### GeTeO4 (Cmmm): volume per atom against pressure

Task: find the pressure at which the volume per atom of GeTeO4 (Cmmm) reaches 11.31 Å³, within 0.05 Å³. Calculations with PBEsol in VASP. Runs are available only at 0, 5, 10, 15 and 20 GPa.

At 15 GPa: 11.10 Å³. Because pressure lowers the volume per atom, a value that is too low calls for a step toward 10 GPa. Run at 10 GPa: 11.33 Å³. The result is close enough to 11.31 Å³. Search ends.